The aim of this experiment is to find the pressure at which Cd2AsI (P-6m2) has a Fermi velocity of 4.699 ×10⁵ m/s, with a tolerance of 0.010 ×10⁵ m/s. The runs use LAK in VASP 6.6.1. All calculations start from structures that were relaxed earlier with r2SCAN. Within this protocol, a run can be made at each of 0, 0.5, 1 and 2 GPa, and at no setting outside this list.

We begin at 0.5 GPa, which yields 4.498 ×10⁵ m/s. Since the result is too low and the direction of change is not yet known, a second setting, 2 GPa, is tested. It gives 4.705 ×10⁵ m/s. With this the target of 4.699 ×10⁵ m/s is met within the tolerance, and the search is complete.